**Target mean nearest-neighbour distance among crystals that contain tantalum**

The aim is to find, among 10 crystals that contain tantalum, a crystal whose mean nearest-neighbour distance is 2.163 Å within 0.030 Å. Each candidate is calculated in turn with SevenNet-0 in SevenNet 0.13.0. Below, each candidate is listed with its known mean atomic mass.

| candidate | structure | mean atomic mass (u) |
|---|---|---|
| TiTaMo | I4mm | 108.26 |
| Y2TaNbO8 | P1 | 48.30 |
| LuTaO4 | C2/m | 69.99 |
| Ta2VMoO8 | Cm | 53.07 |
| TiTaNb2Co8 | P3m1 | 73.84 |
| Ta3VMo2C6 | Pm | 71.48 |
| TiTaNbN3 | Imm2 | 60.62 |
| Sc2TaNbO8 | P2 | 40.98 |
| Zr2Hf2TaNbN6 | C2 | 74.78 |
| Ta3WMo2 | P4/mmm | 153.10 |

Earlier results are available for crystals that contain tantalum. They show that the mean nearest-neighbour distance mostly rises with the mean atomic mass, so a higher mean atomic mass points to a larger mean nearest-neighbour distance. This guides the selection.

1. For Ta2VMoO8, the first candidate, the mean nearest-neighbour distance is 1.930 Å.
2. Since the value is too low, TiTaNb2Co8 is taken next for its higher mean atomic mass of 73.84 u. The result is 2.493 Å.
3. A linear estimate from the last two results places the target near a mean atomic mass of 61.67 u. The closest remaining candidate is TiTaNbN3, at 60.62 u, which gives 2.159 Å.

The crystal therefore meets the target. No further candidates were examined.